This search goes through 12 crystals that contain platinum to find one with a Fermi velocity of 10.6 ×10⁵ m/s, within 0.2 ×10⁵ m/s. The Fermi velocity is calculated for one candidate at a time, using PBE in Quantum ESPRESSO.

We start from the volume per atom of the candidates, which earlier calculations have already provided.

| candidate | volume per atom (Å³) |
|---|---|
| FeNiPtRe (Pmmm) | 13.1 |
| CoNi2Pt (P2/m) | 12.3 |
| Co2NiPt (P4/mmm) | 12.2 |
| LiIn2Pt (Heusler) | 18.1 |
| Ni2PdPt (Pmm2) | 13.3 |
| Pt3Sn (Cu3Au type) | 16.7 |
| VPt3 (I4/mmm) | 14.9 |
| MnPt (CsCl type) | 15.2 |
| Cu2PtW (P4/mmm) | 14.1 |
| TiZnPt2 (Heusler) | 15.3 |
| PtW (Pmma) | 15.5 |
| LiTiPt2 (Heusler) | 14.6 |

Earlier results for crystals that contain platinum show that those with a larger volume per atom mostly have a higher Fermi velocity. We use that to pick the next candidate.

The first candidate, MnPt, gives 6.3 ×10⁵ m/s. Too low, so the next candidate should have a larger volume per atom. We take LiIn2Pt (18.1 Å³) and get 10.7 ×10⁵ m/s. The result falls inside the tolerance, so this crystal is the one we were after.